BiBr3 (P2_1/c): volume per atom as a function of strain along [010] under uniaxial stress

The question addressed was at what strain along [010] under uniaxial stress the volume per atom of BiBr3 (P2_1/c) would be 36.72 Å³, with a tolerance of 0.01 Å³. It was answered by a series of vdW-DF2 calculations in SIESTA 5.4.2. Only the settings -1, -0.5, 0, +0.5 and +1 % were accessible to the calculations.

The initial setting was 0 %, for which 36.78 Å³ was obtained.

The current value was too high, and because stretching a crystal usually gives it more volume, the search turned to the side this implied. At -0.5 % the result was 36.72 Å³.

This value satisfied the tolerance set for the target, and the search finished after two runs in total.